## A crystal with the target formation energy among crystals that contain bismuth

To find which of 15 crystals that contain bismuth has a formation energy of -0.968 eV/atom within 0.070 eV/atom, I calculated the candidates one by one with rev-vdW-DF2 in VASP.

Earlier calculations provide the mean nearest-neighbour distance for each candidate, as listed in the following table.

<table>
<tr><th>candidate</th><th>structure</th><th>mean nearest-neighbour distance (Å)</th></tr>
<tr><td>Bi6Te3Se4S2</td><td>C2/m</td><td>2.896</td></tr>
<tr><td>GeBi2Sb2Se7</td><td>P3m1</td><td>2.858</td></tr>
<tr><td>BiSbS3</td><td>Cm</td><td>2.580</td></tr>
<tr><td>MnBi2P2I2</td><td>R-3m</td><td>2.887</td></tr>
<tr><td>ScGeBi3Se7</td><td>P3m1</td><td>2.816</td></tr>
<tr><td>GePbBi2</td><td>R3m</td><td>2.917</td></tr>
<tr><td>WSiBi2O8</td><td>Pm</td><td>1.803</td></tr>
<tr><td>LiBiO2</td><td>P4mm</td><td>2.058</td></tr>
<tr><td>BiBr3</td><td>C2/m</td><td>2.891</td></tr>
<tr><td>WMoBi2Br2</td><td>P-6m2</td><td>2.791</td></tr>
<tr><td>Bi5SbTe2S7</td><td>Cm</td><td>2.798</td></tr>
<tr><td>Sn2BiSb3Te8</td><td>Cm</td><td>3.082</td></tr>
<tr><td>NaBiS2</td><td>R-3m</td><td>2.860</td></tr>
<tr><td>In2BiBr</td><td>P-6m2</td><td>2.933</td></tr>
<tr><td>Zn3Bi2S2Cl8</td><td>C2/m</td><td>2.559</td></tr>
</table>

For crystals that contain bismuth, earlier calculations show that the formation energy mostly rises with the mean nearest-neighbour distance: a larger mean nearest-neighbour distance usually comes with a higher formation energy. This guided my choice. Starting with Bi6Te3Se4S2, I obtain -0.313 eV/atom. The value is above the target. Moving to a smaller mean nearest-neighbour distance, I calculated Zn3Bi2S2Cl8, whose mean nearest-neighbour distance is 2.559 Å, and found -1.010 eV/atom. The calculation for Zn3Bi2S2Cl8 gives -1.010 eV/atom, which meets the target of -0.968 eV/atom.